## Adjusting biaxial strain in the (001) plane to reach a set mean nearest-neighbour distance for Rb2Se (antifluorite)

Question: at which biaxial strain in the (001) plane does the mean nearest-neighbour distance of Rb2Se (antifluorite) reach 3.493 Å, within 0.003 Å? Answered by calculations with PBE in GPAW 26.7.0. Only the following settings are open for runs: -1.2, 0, +1.2 and +2.4 %.

The first calculation, at 0 %, yields 3.512 Å. So far the value is too high. The next run uses -1.2 %, chosen because stretching a crystal usually moves its atoms apart. It gives 3.493 Å. The target was 3.493 Å, and this result is within tolerance. Done.